Locating the pressure at which PdPb2 (I4/mcm) attains a given volume per atom

We seek the pressure at which the volume per atom of PdPb2 (I4/mcm) equals 22.64 Å³ to within 0.03 Å³. The calculations use PBEsol as implemented in VASP. Runs are limited to 0, 0.5, 1 and 2 GPa, and no intermediate settings are available.

The first run, at 0 GPa, gives 22.92 Å³. So far the value is too high. It is known that pressure lowers the volume per atom. The search therefore moves to 1 GPa, which gives 22.65 Å³. The result is within the tolerance of the target value, so no further runs are needed.